For MgZnO2 (R-3m), we search for the biaxial strain in the (0001) plane that brings the band gap to 4.67 eV. A result within 0.01 eV counts as a match. The method is HSE06@PBE, and the program is GPAW 26.7.0. The relaxation of the structures was done beforehand, with PBEsol. Only the following settings are possible for the runs: -4.5, -3, -1.5 and 0 %.

We begin with a run at 0 %. It gives 4.46 eV. The search started at one end of the range, and the result was too low. That leaves only the settings on one side. I chose -3 % for the next run. The result was 4.67 eV. This result is within the tolerance. The search took two runs in total.